Calculations with PBEsol in VASP serve to find the share of Cu replaced by Ag that brings the lattice parameter a of Cu3AsS4 (I-42m) to 7.39 Å, to within 0.03 Å. Calculations are available only at 0, 33.3, 66.7, 83.3 and 100 %, so the answer must be chosen from these settings.

The first run, at 66.7 %, gives 7.91 Å.

The value is too high so far, and the direction of change is not yet known, so 100 % is tried next. The result is 7.96 Å.

With the previous step leading away from the target, a run on the opposite side at 33.3 % gives 7.52 Å.

A straight line through the two latest results gives about 14 % for the target. The nearest available setting, 0 %, yields 7.40 Å.

The target of 7.39 Å is thereby reached within the tolerance, after four runs in total.